The search seeks, among 11 films that contain oxygen, one with an ionisation energy of 5.354 eV to within 0.080 eV, calculating each candidate in turn with optB88-vdW in CP2K. All structures are those obtained by prior relaxation with PBEsol. Earlier calculations provide the band gap for every candidate, as shown below.

| candidate | crystal structure | film | band gap (eV) |
|---|---|---|---|
| TaAlO4(001) | – | 10 Å, O at the surface | 3.08 |
| NbGaO4(001) | C2/m | 18.9 Å | 3.31 |
| Bi2O3(001) | P-42_1c | 8.3 Å | 1.89 |
| TaAlTeO3(001) | – | 10 Å, Te at the surface | 0.20 |
| Li2CO3(001) | C2/c | 11.2 Å | 5.14 |
| Hf3Se2O4(100) | – | 8 Å, Se at the surface | 0.86 |
| LiNbO3(11-20) | R3c | 10.3 Å | 3.16 |
| Rh2O3(0001) | R-3c | 9.2 Å | 0.50 |
| ZrTiO4(100) | Pmn2_1 | 7.8 Å | 3.88 |
| AlInO3(10-10) | P6_3/mmc | 5.6 Å | 1.55 |
| HfTeO(11-20) | P3m1 | 5.3 Å | 1.11 |

For films that contain oxygen, earlier results indicate that the ionisation energy mostly rises with the band gap: a larger band gap usually means a higher ionisation energy. This informs the selection. Li2CO3(001) is taken first and gives 6.519 eV. The value is too high. LiNbO3(11-20) is calculated next, because its band gap of 3.16 eV is smaller. The result is 7.218 eV. The result for LiNbO3(11-20) moved away from the target, against the rule of thumb, so band gap is not the only factor. To lower the result, TaAlTeO3(001), with a smaller band gap of 0.20 eV, is calculated next: 4.588 eV. A straight line through the last two results puts the target at a band gap of about 1.06 eV. Of those left, HfTeO(11-20) comes nearest (1.11 eV) and gives 5.380 eV. It is thus the crystal sought, found after four runs.